The volume per atom of crystals of three elements: a search for a given value

Calculations with PBE in the unnamed plane-wave code are performed on one candidate at a time to find which of 9 crystals of three elements has a volume per atom of 12.0 Å³, within 0.8 Å³.

Each candidate's mean atomic mass, already known, is given in the table below.

| candidate | structure | mean atomic mass (u) |
|---|---|---|
| BaCd3Se4 | P-4m2 | 98.81 |
| CaBeRh | P4/nmm | 50.67 |
| Ga2GeO5 | Pmc2_1 | 36.51 |
| Be2CdTe3 | Cmc2_1 | 85.54 |
| NbSnSe4 | Imma | 87.92 |
| MgSn3S6 | P-31m | 57.28 |
| PtRuSe3 | cubic perovskite | 106.61 |
| Ni3AgC | Pm-3m | 59.19 |
| Cd2TeSe5 | Pmm2 | 93.41 |

Earlier results indicate that, within crystals of three elements, the volume per atom mostly rises with the mean atomic mass: those with a higher mean atomic mass have a larger volume per atom. The search was directed on this basis.

1. A value of 24.7 Å³ is found for the first candidate, MgSn3S6.
2. This result is too high, so a crystal with a lower mean atomic mass is taken next: Ga2GeO5, with a mean atomic mass of 36.51 u. It gives 12.5 Å³.

The target of 12.0 Å³ is reached within the tolerance, and the search was completed after two runs with this crystal.